## Which biaxial strain in its plane gives AlPN2 (single layer) the wanted ionisation energy

This search looks for the biaxial strain in its plane at which the ionisation energy of AlPN2 (single layer) comes to 5.872 eV, within 0.010 eV, using PBE+D4 in VASP 6.6.1. The available runs cover -0.8, 0, +0.8 and +1.6 % and no other settings.

The first run, at 0 %, gives 5.943 eV.

This is too high, and one run does not show which way to move, so the second run goes to +0.8 %. It gives 5.872 eV. This value falls within the tolerance, and the search concludes.